## Screening crystals of the Cu3Au type by lattice parameter a

Goal: find which of 12 crystals of the Cu3Au type has a lattice parameter a of 3.87 Å, within 0.02 Å. We calculate the lattice parameter a one candidate at a time with r2SCAN+SOC in the unnamed plane-wave code.

Known mean atomic mass values for the candidates:

| candidate | mean atomic mass (u) |
|---|---|
| La3In | 133 |
| Zn3Al | 56 |
| Cu3Ge | 66 |
| Cu3Pd | 74 |
| Ag3Pd | 108 |
| Pt3Sn | 176 |
| Ag3Pt | 130 |
| Cu3As | 66 |
| Cu3Pt | 96 |
| LaPd3 | 115 |
| TaRh3 | 122 |
| NbRh3 | 100 |

Among crystals of the Cu3Au type, a higher mean atomic mass mostly goes with a larger lattice parameter a in earlier results. We use that to guide the choice.

1. First candidate: Ag3Pd, with a lattice parameter a of 4.05 Å.
2. The last result is above the target, so the search moves to a lower mean atomic mass. Cu3Pt, with 96 u, gives 3.68 Å.
3. From a straight line through the last two results, we'd want a mean atomic mass near 102 u. NbRh3 comes nearest (100 u) and gives 3.87 Å.

This one fits 3.87 Å within the tolerance, so the search ends here after three runs.